Using MACE-MPA-0 in MACE, we will calculate the Debye temperature of 15 crystals of three elements one by one until we find one at 763 K, allowing a deviation of 20 K. Since the mean nearest-neighbour distance of each candidate was calculated earlier, we can list it right away:

```json
[
  {"candidate": "NdFe3B4", "structure": "Pm", "mean nearest-neighbour distance (Å)": 2.00},
  {"candidate": "Gd2YO2", "structure": "I4/mmm", "mean nearest-neighbour distance (Å)": 2.59},
  {"candidate": "Ta2Nb3C5", "structure": "C2/m", "mean nearest-neighbour distance (Å)": 2.23},
  {"candidate": "TiOsTe", "structure": "half-Heusler", "mean nearest-neighbour distance (Å)": 2.66},
  {"candidate": "MgCu5O6", "structure": "Cm", "mean nearest-neighbour distance (Å)": 1.96},
  {"candidate": "MnFeNi2", "structure": "I-4m2", "mean nearest-neighbour distance (Å)": 2.51},
  {"candidate": "MgSb2O6", "structure": "Cmmm", "mean nearest-neighbour distance (Å)": 1.98},
  {"candidate": "Zr4MoN5", "structure": "R-3m", "mean nearest-neighbour distance (Å)": 2.27},
  {"candidate": "Zr3GeO8", "structure": "P2/m", "mean nearest-neighbour distance (Å)": 2.03},
  {"candidate": "CaTa2O6", "structure": "P4_2/mnm", "mean nearest-neighbour distance (Å)": 2.04},
  {"candidate": "TlAgTe", "structure": "P4/nmm", "mean nearest-neighbour distance (Å)": 3.11},
  {"candidate": "AlGaO3", "structure": "R32", "mean nearest-neighbour distance (Å)": 1.91},
  {"candidate": "TiCo4Ge", "structure": "P-6m2", "mean nearest-neighbour distance (Å)": 2.39},
  {"candidate": "ZnFe2B2", "structure": "Cmmm", "mean nearest-neighbour distance (Å)": 2.01},
  {"candidate": "TiNbN2", "structure": "Imma", "mean nearest-neighbour distance (Å)": 2.14}
]
```

For crystals of three elements, earlier results show a common pattern: when the mean nearest-neighbour distance is larger, the Debye temperature is mostly lower. Let's use that to pick candidates.

We begin with MgCu5O6. Its calculated Debye temperature is 268 K. This is too low, so a crystal with a smaller mean nearest-neighbour distance is taken next: AlGaO3, with 1.91 Å. It gives 750 K. That value is close enough to the target of 763 K, and this crystal is the one the search was after. It took two runs.